Among 10 crystals of three elements, one with a band gap of 2.79 eV, within 0.10 eV, is sought. The band gap is obtained with PBEsol in FLEUR, one candidate per run. Before the present calculations, each structure was relaxed with HSE06. The following table gives the known mean atomic mass of each candidate.

| candidate | structure | mean atomic mass (u) |
|---|---|---|
| MgBe2N2 | P-3m1 | 14.07 |
| LiNbN2 | R-3m | 31.96 |
| GaAlN2 | Cmmm | 31.18 |
| GePbTe2 | Pm | 133.76 |
| ZnGeO3 | R-3 | 37.20 |
| ScAuO2 | R-3m | 68.48 |
| Ca2PbO4 | I4/mmm | 50.19 |
| ScAuTe2 | R-3m | 124.28 |
| Li2SnTe3 | Imm2 | 85.90 |
| SrSnO3 | I4/mcm | 50.87 |

The candidates are crystals of three elements. For such crystals of three elements, earlier results link a higher mean atomic mass with a smaller band gap in most cases. The choice relies on this link.

Starting with Ca2PbO4, the result is 1.56 eV. Since the value is below the target, a crystal with a lower mean atomic mass is chosen next. This is MgBe2N2 (14.07 u), which gives 4.04 eV. Fitting a straight line to the last two points gives a target mean atomic mass near 32.28 u. LiNbN2, with 31.96 u, is the nearest candidate left and gives 1.05 eV. On a linear estimate, the target corresponds to a mean atomic mass of about 21.55 u. Among the candidates not yet tried, GaAlN2 is closest with 31.18 u. Its result is 2.86 eV. This crystal meets the target, which ends the search.